The search covers 15 crystals of space group P4/mmm that contain germanium, looking for one with a volume per atom of 11.03 Å³, within 0.50 Å³. Each candidate is calculated separately with MACE-MPA-0 in MACE 0.3.16.

What is known in advance is the mean atomic mass of each candidate, given in the following table.

```
candidate,mean atomic mass (u)
Ni6SiGe,57
NiRu2Si2Ge,65
Ge2SnPbSe4,98
TiGe2SnO6,41
Fe6PtGe,75
TaWSi2Ge2,94
Ba2MoGeO6,54
La2CdGeO6,56
CuGe3TeSe3,81
HfGe2SnO6,54
HfRu2Ge,113
GeSnSeS,76
Mg2ZnGeO4,31
ZrGe2SnO6,45
LaMn2Ge2C,68
```

Earlier results for crystals of space group P4/mmm that contain germanium show that those with a higher mean atomic mass mostly have a larger volume per atom. This guides the choice of the next candidate.

The first candidate is LaMn2Ge2C, with a volume per atom of 15.21 Å³. Since the result is too high, the search turns to ZrGe2SnO6, whose mean atomic mass is lower at 45 u. Its result is 13.79 Å³. That is too high, so the next candidate should have a lower mean atomic mass: Mg2ZnGeO4, at 31 u. It gives 10.96 Å³. The value lies within the tolerance, which makes this crystal the answer to the search.